## Matching a set maximum zone-centre phonon frequency without LO shift within crystals of space group P3m1

For 11 crystals of space group P3m1, the question is which one has a maximum zone-centre phonon frequency without LO shift of 710 cm⁻¹, give or take 20 cm⁻¹. The maximum zone-centre phonon frequency without LO shift of each candidate is calculated in turn with PBEsol in VASP 6.6.1. From earlier calculations, the candidates have the following values of the mean nearest-neighbour distance.

```
candidate   mean nearest-neighbour distance (Å)
Ga2InSbAs2                               2.5427
Zn2Cd2TeS3                               2.4400
Al5NiCuPt2                               2.4616
Mg3Cd3Se5S                               2.5623
LuScO3                                   2.1371
TiMoGe                                   2.6008
B2SbAs                                   2.1208
AgPt2Ru                                  2.6936
NbAlC2                                   2.0519
CaMg2BiP                                 2.7541
B2PN                                     1.6892
```

Among crystals of space group P3m1, a larger mean nearest-neighbour distance has mostly gone with a lower maximum zone-centre phonon frequency without LO shift in earlier results, and the search uses this as a guide.

The first candidate is Al5NiCuPt2, and its maximum zone-centre phonon frequency without LO shift comes out as 323 cm⁻¹.

Since the value is below the target, a candidate with a smaller mean nearest-neighbour distance is chosen: NbAlC2, at 2.0519 Å. Its result is 676 cm⁻¹.

With the result too low, B2PN follows, having a smaller mean nearest-neighbour distance of 1.6892 Å. It gives 960 cm⁻¹.

Outcome of the search: no match. From the guiding rule and the results so far, the mean nearest-neighbour distance sought is between 1.6892 Å and 2.0519 Å. Among the candidates that remain untried, none has a value in this range. Of all the computed crystals, NbAlC2 came closest, at 676 cm⁻¹.